For CdTe (rock salt), a volume per atom of 27.8 Å³ is wanted, within 0.1 Å³. The biaxial strain in the (111) plane that gives it is found from PET-MAD-S 1.6 calculations in UPET 0.3.1. Only the settings -1.5, -0.75, 0, +0.75 and +1.5 % are available for runs.

The starting point is 0 %. There, 28.2 Å³ is found. -0.75 % is chosen next. The reason is that the current value is too high and stretching a crystal usually gives it more volume. The run at -0.75 % gives 28.0 Å³. A straight line through the last two results points to about -1.50 %. The closest available setting, -1.5 %, gives 27.7 Å³. The target of 27.8 Å³ is therefore reached within the tolerance. The search stops here.